## Crystals that contain bismuth: selection of a candidate by band gap

Calculations with r2SCAN+D3(BJ), performed in VASP for one candidate at a time, are used to find which of 16 crystals that contain bismuth has a band gap of 0.394 eV to within 0.020 eV. The calculations were performed on structures that had been relaxed with PBE+D3(BJ) beforehand. As a basis for the selection, the table lists the previously known mean atomic mass of each candidate.

```
candidate	mean atomic mass (u)
GaInBiI (P6_3mc)	130.11
BiSbSe2 (P3m1)	122.17
Bi2Sb2Te3S3 (Cm)	114.05
BiSbSe3 (C2/m)	113.53
BiSbSeS2 (R3m)	94.77
Bi2Sb2Se3S3 (Pm)	99.46
BiSbBr (Cm)	136.88
Bi4Se3S3 (C2/m)	116.90
Bi4Se5S (Pm)	126.28
Bi2TeSeS (R3m)	131.32
Bi4Sb4Te11Se (Pm)	140.28
BiSe (zinc blende)	143.98
Bi4Te3S3 (Cm)	131.49
BiSbTe3 (P2/m)	142.71
BiSb3S6 (R3m)	76.66
BiI (P6_3/mmc)	167.94
```

For crystals that contain bismuth, earlier results indicate that the band gap is mostly smaller where the mean atomic mass is higher. This trend is used to choose the next candidate. Starting with BiSe, one obtains a band gap of 0.000 eV. Since the result is too low, the search moves to a lower mean atomic mass. The candidate BiSbSe3, whose mean atomic mass is 113.53 u, gives 0.274 eV. A linear estimate from the two latest results gives a mean atomic mass of approximately 100.19 u. Of the candidates not yet calculated, Bi2Sb2Se3S3 lies nearest at 99.46 u, and it yields 0.393 eV. This crystal therefore meets the target of 0.394 eV, and the search concludes after three runs.